A search by minimum direct gap among crystals of three elements

Which of 12 crystals of three elements has a minimum direct gap of 7.39 eV, within 0.10 eV? We calculate the minimum direct gap with r2SCANh in VASP 6.6.1, one candidate at a time. Before these calculations, the crystal structures were relaxed with PBEsol.

Each candidate comes with a known mean atomic mass, as listed below:

| candidate | mean atomic mass (u) |
|---|---|
| Al2SbAs (P3m1) | 62.66 |
| GaB2As3 (Imm2) | 52.68 |
| Ti2N2O (Cmc2_1) | 27.95 |
| AlPO4 (P3_121) | 20.33 |
| Ca3BiAs (Pm-3m) | 80.83 |
| BaCd2P2 (P-3m1) | 84.82 |
| HfGeO4 (P-4m2) | 52.52 |
| Ta2SO4 (C2/m) | 65.42 |
| CaCrO4 (I4_1/amd) | 26.01 |
| Au4NF (P-43m) | 136.81 |
| HgCdTe2 (P-4m2) | 142.05 |
| SrTeO3 (P2_1/m) | 52.64 |

Earlier results for crystals of three elements show that those with a higher mean atomic mass mostly have a smaller minimum direct gap, and this guides the choice of the next candidate.

1. A first calculation for HgCdTe2 yields 0.83 eV.
2. Too low, so we pick a crystal with a lower mean atomic mass, namely AlPO4 at 20.33 u. It yields 7.35 eV.

That matches the target of 7.39 eV, and the search stops after two runs.